## Dependence of the ionisation energy of CdGeBr6 (single layer) on share of Br replaced by Cl

At what share of Br replaced by Cl does the ionisation energy of CdGeBr6 (single layer) come to 7.20 eV, within 0.05 eV? Calculations with PBE in VASP answer this. The calculations use structures relaxed earlier with PBEsol. The computed data cover only the settings 0, 33.3, 66.7 and 100 %.

Run one, at 100 %, gives 7.67 eV. With the first run at the end of the range already too high, the remaining candidates lie on one side. Of these, 33.3 % comes next and gives 7.05 eV. The runs at 33.3 % and 100 % enclose the target, and 66.7 %, lying between them, gives 7.32 eV. Between the neighbouring settings 33.3 % and 66.7 %, the result passes 7.20 eV, but neither setting comes within the tolerance. 66.7 % comes closest, with 7.32 eV. A linear estimate puts the target at about 52 %.